### Screening cadmium-doped crystals by substitution energy

The search covers 14 cadmium-doped crystals and seeks a substitution energy of 3.613 eV, within 0.100 eV. Each step is one MACE-MPA-0 calculation in MACE 0.3.16. Each candidate's distance to the site's neighbours, as found in earlier calculations, is given in the table.

| candidate | crystal structure | defect | mean distance to neighbours (Å) |
|---|---|---|---|
| AlGaCu2O4 | P-3m1 | Cd-doped, cell of 32 atoms | 2.196 |
| Sc2AlIn2N5 | R3m | Cd-doped, cell of 40 atoms | 2.338 |
| LiCl | R-3m | Cd-doped, +1% biaxial strain in the (111) plane, cell of 32 atoms | 2.644 |
| MnZn | CsCl type | Cd-doped, cell of 32 atoms | 2.708 |
| Li2TaNbO6 | R3 | Cd-doped, cell of 40 atoms | 2.340 |
| Lu3GaO6 | R-3 | Cd-doped, cell of 40 atoms | 2.241 |
| IrSn2 | fluorite | Cd-doped, cell of 24 atoms | 2.851 |
| AlIn5Sb6 | Cm | Cd-doped, cell of 24 atoms | 2.843 |
| InAgAu3 | P3m1 | Cd-doped, cell of 30 atoms | 3.104 |
| LiPt2 | cubic Laves | Cd-doped, cell of 24 atoms | 3.122 |
| Ba2ZnSb2 | Ibam | Cd-doped, cell of 30 atoms | 2.918 |
| MgCuSn | half-Heusler | Cd-doped, cell of 24 atoms | 2.735 |
| ZrAl3 | I4/mmm | Cd-doped, cell of 32 atoms | 2.943 |
| Li2Mg | Cmcm | Cd-doped, cell of 36 atoms | 3.147 |

The choice uses a trend from earlier results for cadmium-doped crystals: where the distance to the site's neighbours is larger, the substitution energy is mostly lower. The first candidate is Cd-doped Ba2ZnSb2. Its substitution energy comes out as 0.119 eV. Too low, so next a crystal with a smaller distance to the site's neighbours: Cd-doped AlGaCu2O4, at 2.196 Å. It gives 3.614 eV. The search is over: this is the crystal sought. Total: two runs.